Screening films that contain selenium for a target minimum direct gap

This search covers 16 films that contain selenium, and the aim is a minimum direct gap of 1.97 eV within 0.08 eV. Candidates are calculated one by one with PBE in VASP. Earlier calculations give the mean nearest-neighbour distance of each candidate, as listed below.

```
candidate         crystal structure                     film  mean nearest-neighbour distance (Å)
Ge2Sn2Te3Se(010)                 Cm                    8.6 Å                                2.776
Zn4CdSe4S(100)                 Imm2                    8.2 Å                                2.409
HgCdSe2(11-20)                 P3m1                    6.6 Å                                2.638
Sb4Te3Se3(010)                 C2/m                    4.1 Å                                2.665
SiSe2(110)                    I-42d                   10.6 Å                                2.247
Mg2SeS(11-20)                   R3m                    6.2 Å                                2.436
ZnHg2SeS2(11-20)               P3m1                    4.2 Å                                2.420
Cd5Te3Se2(110)                    –  12 Å, Se at the surface                                2.744
KAg3Se2(100)                   C2/m                    7.5 Å                                2.762
Pb3TeSe2(010)                  C2/m                   13.4 Å                                2.950
Zn3Se2S(11-20)                 P3m1                    4.0 Å                                2.338
Zn2Cd3TeSe4(010)                 Cm                    6.5 Å                                2.545
In4SeS5(100)                     C2                   14.6 Å                                2.572
HgSe(11-20)                wurtzite                    8.9 Å                                2.616
Cd3HgSe2S2(010)                  Cm                    4.3 Å                                2.520
Zn5TeSeS3(100)                 Imm2                    8.0 Å                                2.359
```

Among films that contain selenium, a larger mean nearest-neighbour distance has mostly gone with a smaller minimum direct gap in earlier results. The choice of candidates follows this trend.

The first candidate is HgSe(11-20), with a minimum direct gap of 0.83 eV.

This is too low, so a crystal with a smaller mean nearest-neighbour distance is next: Zn3Se2S(11-20), with 2.338 Å. It gives 2.54 eV.

Linear estimation from the last two results suggests a mean nearest-neighbour distance of about 2.431 Å. With 2.436 Å, Mg2SeS(11-20) is the nearest candidate left. It yields 2.74 eV.

Contrary to expectation, the value for Mg2SeS(11-20) is further from the target, showing that the mean nearest-neighbour distance is not the only factor. The search continues from here. Since the result is above the target, the next candidate has a larger mean nearest-neighbour distance. The choice is In4SeS5(100) (2.572 Å), which gives 0.51 eV.

According to a straight line through the last two points, a mean nearest-neighbour distance of about 2.483 Å should meet the target. The closest remaining choice, Cd3HgSe2S2(010) at 2.520 Å, gives 2.00 eV.

That value lies close enough to 1.97 eV, and this crystal ends the search after five runs.